This section searches 10 crystals that contain tantalum for an effective electron mass of 0.266 mₑ, with a tolerance of 0.030 mₑ. The effective electron mass of each candidate is computed in turn with VASP 6.6.1 at the PBEsol level.

Values of the band gap from earlier calculations are available for the candidates and are summarised below.

| candidate | structure | band gap (eV) |
|---|---|---|
| LaTaPb2O6 | C2/m | 1.8 |
| TaAgN2 | R-3m | 1.0 |
| TaInGe2O6 | P4/mmm | 0.7 |
| Ta3N5 | Cmcm | 1.1 |
| TaRuP | half-Heusler | 0.5 |
| LuTa4AgO12 | P-1 | 2.4 |
| ScTaPb2O6 | C2/m | 2.2 |
| LuTa3O9 | P2_1/m | 3.4 |
| Ta2Cd2O7 | Fd-3m | 2.0 |
| LaTaGe2O6 | C2/m | 1.9 |

For crystals that contain tantalum, earlier results indicate that the effective electron mass is mostly larger when the band gap is larger. This rule guided the next choice. The first candidate is Ta2Cd2O7, with an effective electron mass of 0.304 mₑ. The value is above the target, and LaTaGe2O6, with a smaller band gap of 1.9 eV, is tried next. It gives 0.540 mₑ. The result for LaTaGe2O6 moved away from the target, against the rule of thumb. The band gap therefore does not determine the result alone. Because the result is too high, Ta3N5 is calculated next, as its band gap of 1.1 eV is smaller. It gives 0.386 mₑ. A straight line through the last two results puts the target at a band gap of about 0.5 eV. Of the candidates left, TaRuP comes nearest, with 0.5 eV, and it gives 0.285 mₑ. With this result the search is complete: this crystal is the one required.